To establish the share of Ni replaced by Pt that gives FeNi3 (Cu3Au type) a density of states near the Fermi level of 0.976 states/eV per atom (tolerance 0.020 states/eV per atom), a series of PBEsol calculations was performed with Quantum ESPRESSO 7.5. Runs are available at 0, 33.3, 66.7, 83.3 and 100 % and at no other settings.

We began at 83.3 %, which yielded 1.019 states/eV per atom. The result lies above the target. To establish the trend, a second point was calculated at 33.3 %, giving 0.895 states/eV per atom.

The last two results, joined by a straight line, point to about 66 %. A calculation at the nearest available setting, 66.7 %, gave 0.924 states/eV per atom. Although the target of 0.976 states/eV per atom is bracketed by the results for 66.7 % and 83.3 %, two neighbouring settings, neither lies within the tolerance, so the search stops without a match. The closest result is 1.019 states/eV per atom, obtained with 83.3 %. Interpolating linearly, the target would be reached at roughly 76 %.

A complete record of these runs, given in the order in which they were performed, appears in the table below.

```
share replaced (%)  DOS within 0.4 eV of the Fermi level (states/eV per atom)
83.3                                                                    1.019
33.3                                                                    0.895
66.7                                                                    0.924
```